The question addressed here is which pressure gives Co8SiGe3 (Imm2) a mean nearest-neighbour distance of 2.26 Å, to within 0.01 Å. Runs are carried out with LDA in SIESTA 5.4.2. The available runs are restricted to 0, 4, 8 and 16 GPa.

A first calculation at 4 GPa returns 2.29 Å.

It is known that pressure usually brings the atoms closer together. With the present value too high, the search therefore moves to 16 GPa, which returns 2.26 Å.

With 2.26 Å at 16 GPa, the target of 2.26 Å is met. The search is complete after two runs.